We look for a formation energy of -0.51 eV/atom, within 0.02 eV/atom, among 9 crystals of space group Pm. The candidates are calculated one after the other with PBEsol, run in Quantum ESPRESSO.

The volume per atom of each candidate has been calculated before. These results are collected below.

```
candidate	volume per atom (Å³)
Al2GaInS6	22.733
Ni2Pd2Si3Ge	13.580
AlGa4In3N8	12.698
Pt3Ir5WMo7	14.639
LiAg5Sn2	17.669
YSc4AlN6	11.292
AlGa4In3P8	22.008
AlGa4In3As8	24.731
TaNbVCN2	10.682
```

Earlier results for crystals of space group Pm show that those with a larger volume per atom mostly have a higher formation energy. We use this to guide the choice.

The first candidate is TaNbVCN2, which gives -0.87 eV/atom. Too low. To bring the value up, we move to a larger volume per atom. The next candidate is Ni2Pd2Si3Ge with 13.580 Å³, and it gives -0.51 eV/atom. This crystal meets the target of -0.51 eV/atom. The search took two runs.